### Matching a target minimum direct gap within crystals that contain oxygen

Question: which of 9 crystals that contain oxygen reaches a minimum direct gap of 2.2 eV, within 0.1 eV? I answer it one calculation at a time, with PBEsol in VASP.

Each candidate's mean nearest-neighbour distance, taken from earlier calculations, is shown below.

| candidate | structure | mean nearest-neighbour distance (Å) |
|---|---|---|
| K2HgO2 | I4/mmm | 2.24 |
| Hf3SiO8 | R-3 | 1.89 |
| CaTiO3 | P4mm | 1.97 |
| LaYGa2O6 | Fm-3m | 2.07 |
| LaNbO4 | P-4m2 | 2.15 |
| Cs2K3LiTeO2 | P-4m2 | 2.56 |
| Zr2SiGeO8 | Pmmm | 1.92 |
| La4AlCuO8 | C2/m | 2.09 |
| Sr6GeCO2 | Imm2 | 2.60 |

For crystals that contain oxygen, I know from earlier results that the minimum direct gap is mostly smaller when the mean nearest-neighbour distance is larger. I pick candidates accordingly.

Starting with LaYGa2O6: 3.0 eV. The result is above the target, so the next pick has a larger mean nearest-neighbour distance. That is K2HgO2, with 2.24 Å, and it gives 2.2 eV. So this is the one, and I stop here.